This entry records a search among 15 crystals of space group R3c for a minimum optical phonon frequency of 62 cm⁻¹, within 6 cm⁻¹. I run r2SCAN in the unnamed code for one candidate at a time.

The bulk modulus of each candidate is known from earlier calculations:

| candidate | bulk modulus (GPa) |
|---|---|
| ScGaO3 | 194 |
| AlGaO3 | 244 |
| LiNbO3 | 117 |
| GaInO3 | 186 |
| MgSiO3 | 243 |
| NaNbO3 | 119 |
| GaInS3 | 81 |
| LiTaO3 | 134 |
| AlInO3 | 191 |
| ScInO3 | 182 |
| ZnSnO3 | 195 |
| ZrCdO3 | 178 |
| NaBiO3 | 108 |
| ScAlO3 | 195 |
| CdTiO3 | 150 |

For crystals of space group R3c, earlier results suggest that the minimum optical phonon frequency is mostly higher when the bulk modulus is higher. I pick the next candidate with this in mind.

The first candidate is ZnSnO3, and its minimum optical phonon frequency comes out as 110 cm⁻¹. That is too high, so I take a crystal with a lower bulk modulus: LiTaO3, with 134 GPa. It gives 144 cm⁻¹. The rule of thumb fails for LiTaO3: the result moved away from the target. Clearly the bulk modulus is not all that matters. I keep searching. To bring the value down I go to a lower bulk modulus: GaInS3 at 81 GPa gives 63 cm⁻¹. That matches the target of 62 cm⁻¹, so the search ends here after three runs.